# The elastic constant C44 of crystals that contain bismuth: locating a chosen value

Among 15 crystals that contain bismuth, the aim is to find one with an elastic constant C44 of 8.5 GPa, within 2.0 GPa, by calculating the elastic constant C44 with PBEsol in VASP 6.6.1 for one candidate after another.

The mean nearest-neighbour distance of each candidate is known from earlier calculations and is listed below.

```
candidate	structure	mean nearest-neighbour distance (Å)
Bi4Se3	R-3m	2.95
NaSn2BiO6	R3	2.12
InCdBiTe	R3m	2.86
LaPtBi	half-Heusler	2.97
TiPbBi2O6	R3	2.09
AlIn2Bi3	P3m1	2.83
NiBi	NiAs type	2.64
GaBiO3	P6_3/mmc	2.02
K3Bi	P6_3/mmc	3.57
AlFeBi2O6	R3	2.00
AgBiTeO	P4/nmm	2.61
SrBi2O6	P-31m	2.17
Al4Bi2SbAs	P-4m2	2.63
Na3Bi	P6_3/mmc	3.16
Al3BiSbAs	P3m1	2.58
```

Since earlier results for crystals that contain bismuth show a larger mean nearest-neighbour distance mostly going with a lower elastic constant C44, the candidates are chosen accordingly.

To begin with, LaPtBi is calculated and yields 30.5 GPa. Since the result is too high, the next candidate has a larger mean nearest-neighbour distance. This is K3Bi, at 3.57 Å, and it gives 4.5 GPa. The value falls short, so the choice falls on a smaller mean nearest-neighbour distance: Na3Bi (3.16 Å) yields 7.3 GPa. The crystal thus meets the target within the tolerance, and the search ended.